Crystals of two elements screened by density

Starting from 15 crystals of two elements, candidates were calculated one by one with PBEsol+D4 in GPAW to find one with a density of 5.936 g/cm³, within 0.300 g/cm³.

The following table lists the mean atomic mass of each candidate, which was known before any calculation.

```
candidate,structure,mean atomic mass (u)
BiO,R3m,112.5
MnRh,CsCl type,78.9
CoSi2,fluorite,38.4
NaCl,CsCl type,29.2
CaC2,I4/mmm,21.4
NbRh,P4/mmm,97.9
ScGa3,Cu3Au type,63.5
CdSe,wurtzite,95.7
NiSi2,fluorite,38.3
CdS,wurtzite,72.2
MoP,WC type,63.5
BN,wurtzite,12.4
ZnO,wurtzite,40.7
In3Sb,Cu3Au type,116.6
AlAu,CsCl type,112.0
```

The choice of the next candidate was guided by earlier results for crystals of two elements: in these, a higher mean atomic mass was mostly found together with a higher density. The first calculation, for NaCl, gave a density of 2.424 g/cm³. To raise the value, a higher mean atomic mass was needed. CdS, with a mean atomic mass of 72.2 u, came next and gave 4.961 g/cm³. A linear estimate from the last two results placed the target near a mean atomic mass of 88.7 u. The closest remaining candidate was CdSe, at 95.7 u, which gave 5.782 g/cm³. This was the crystal that had been looked for, and the search ended after three runs.